I searched 10 crystals of space group R3 for a minimum optical phonon frequency of 42.11 cm⁻¹ within 5.00 cm⁻¹. The minimum optical phonon frequency of each candidate was computed individually with PBE in Quantum ESPRESSO 7.5.

The table below lists the mean nearest-neighbour distance of each candidate, taken from earlier calculations.

```
candidate,mean nearest-neighbour distance (Å)
Al2GaInO6,1.930
Ru4Ge3C,2.190
Al3GaS6,2.396
Li2TaSbO6,1.983
NaLiTa2S6,2.399
NaLiNb2S6,2.380
NaLiTa2Se6,2.530
NaLiTa2O6,1.998
Al5GaN6,1.908
NaLiNb2Se6,2.512
```

The choice was guided by earlier results for crystals of space group R3, in which a larger mean nearest-neighbour distance mostly came with a lower minimum optical phonon frequency.

A first calculation for Ru4Ge3C gave 117.88 cm⁻¹. To bring the value down, I chose NaLiTa2Se6, whose mean nearest-neighbour distance is larger at 2.530 Å. Its result was 39.47 cm⁻¹. With this result inside the tolerance, this crystal is the one sought, found after two runs.